One at a time, 13 crystals that contain nickel are examined with PBE in VASP 6.6.1 to find a crystal whose volume per atom comes to 12.6 Å³, within 0.4 Å³. As a guide, the following table gives the mean atomic mass of each crystal, already known.

| candidate | mean atomic mass (u) |
|---|---|
| CoNiAs2 (Pmma) | 67 |
| Co3NiGe4 (R3) | 66 |
| AlNiPtAs (Pmn2_1) | 89 |
| Al6NiCu (P-6m2) | 36 |
| La4Ni13C4 (Cmmm) | 65 |
| Cs2Ni2I3Cl3 (Cm) | 87 |
| Fe3Ni8Si5 (Pm-3m) | 49 |
| Ti7Ni6Pt15 (P-3m1) | 129 |
| Nb2Ni2Si3Ge (Pm) | 58 |
| Tm5In4Ni2 (Pbam) | 129 |
| Na2NiO2 (Cmc2_1) | 27 |
| NiCuSe2 (P3m1) | 70 |
| Ga4Ni3Pt (R3) | 81 |

For crystals that contain nickel, earlier work suggests a general tendency: where the mean atomic mass is higher, the volume per atom is mostly larger as well. The search makes use of this. For Ti7Ni6Pt15, the first crystal examined, the result is 14.4 Å³. The last result lies above the target, which points to a crystal with a lower mean atomic mass. AlNiPtAs, at 89 u, produces 15.2 Å³. With AlNiPtAs, the value moved in the wrong direction, a reminder that the mean atomic mass is only a rough guide. The search proceeds. With the value above the target, Ga4Ni3Pt is chosen for its lower mean atomic mass of 81 u. Its result is 13.5 Å³. Linear estimation gives a mean atomic mass of about 77 u for the target. Among the candidates left, NiCuSe2 lies nearest at 70 u, and its result is 19.9 Å³. Contrary to expectation, NiCuSe2 lies further from the target. The mean atomic mass alone does not decide the outcome, and the search goes on. With the value above the target, Na2NiO2 is chosen for its lower mean atomic mass of 27 u. Its result is 12.2 Å³. This is the crystal the search was meant to find, and it took five runs to reach it.